### The biaxial strain in the (10-10) plane at which MgZn4SeS4 (R3m) reaches a given density

Task: find the biaxial strain in the (10-10) plane at which MgZn4SeS4 (R3m) has a density of 3.84 g/cm³, within 0.01 g/cm³. The runs use MACE-MPA-0 in MACE 0.3.16. The available settings are -0.75, 0, +0.75 and +1.5 %, and no others.

First run: 0 %. Result: 3.80 g/cm³. The value so far is too low. We know that stretching a crystal usually lowers its density. So the next setting is -0.75 %. It gives 3.84 g/cm³. That is close enough. The search took two runs.